Searching crystals that contain titanium for a target maximum zone-centre phonon frequency without LO shift

The question is which of 13 crystals that contain titanium comes within 20.00 cm⁻¹ of a maximum zone-centre phonon frequency without LO shift of 630.06 cm⁻¹. Calculations with MACE-MPA-0 in MACE check one candidate at a time.

Each candidate already has a calculated volume per atom. The values are these:

```
candidate,structure,volume per atom (Å³)
Ti3WSi4,Pmmm,14.565
Ti3NiSi8,Pm-3m,16.433
Hf2TiN,Cmmm,16.184
TiCdSi2O7,C2,11.818
TiV2C2,R-3m,10.660
TiNiGe,P-62m,13.978
Hf4Ti4CN7,Amm2,10.817
TiPtSi2,P4/mmm,13.831
Ti2SnPbO6,P4mm,14.563
TiAl2Mo,Pmmm,15.501
TiSiO4,Pmn2_1,9.314
BaTiPbO4,I4mm,15.328
BaTi2SnO6,Amm2,13.465
```

Earlier results on crystals that contain titanium guide the selection. Where the volume per atom is larger, the maximum zone-centre phonon frequency without LO shift is mostly lower.

The candidate BaTiPbO4 goes first and gives 509.64 cm⁻¹.

The value is too low. Next comes TiNiGe, with a smaller volume per atom of 13.978 Å³, and it gives 290.40 cm⁻¹.

The result for TiNiGe breaks the expected trend and moves away from the target, so more than the volume per atom counts. Since the value is too low, we choose TiV2C2, whose volume per atom is smaller at 10.660 Å³. Its result is 630.75 cm⁻¹.

The value falls within the tolerance, which makes this the crystal the search looks for.